Which of 13 crystals that contain germanium has a density of states at the Fermi level of 0.349 states/eV per atom, within 0.020 states/eV per atom? The density of states at the Fermi level is calculated with r2SCAN in VASP, one candidate at a time. Before these calculations, all structures had been relaxed with PBEsol. Each candidate comes with a known mean atomic mass:

```
candidate	structure	mean atomic mass (u)
SiGeC	P3m1	37.6
Ta3Co3SiGe2	P-6	99.2
Ta3Ni3SiGe2	P-6	99.1
TiNbSi3Ge	C2	49.6
NiPtSiGe	Pmn2_1	88.6
Ta3Ru3SiGe2	P-6	113.3
GePbC	P3m1	97.3
LaYPt4Ge4	P4mm	129.9
Ta3Pt3SiGe2	P-6	144.6
CaGe2	R-3m	61.8
PdPtGe2	Pmc2_1	111.7
Mn2AlGaGe2	P4mm	58.6
Ni3PdGe4	Pm	71.6
```

The choice rests on earlier results for crystals that contain germanium, in which a higher mean atomic mass mostly comes with a higher density of states at the Fermi level.

The first candidate is Ni3PdGe4, and its density of states at the Fermi level comes out as 0.255 states/eV per atom. Too low, so the search moves to a higher mean atomic mass. NiPtSiGe, at 88.6 u, gives 0.259 states/eV per atom. The result is too low. Next is Ta3Co3SiGe2, whose mean atomic mass is higher at 99.2 u, and it gives 0.615 states/eV per atom. The last two results, joined by a straight line, suggest a mean atomic mass of about 91.3 u. Among the remaining crystals, GePbC at 97.3 u is closest. It gives 0.344 states/eV per atom. GePbC gives 0.344 states/eV per atom, close enough to 0.349 states/eV per atom, after four runs in all.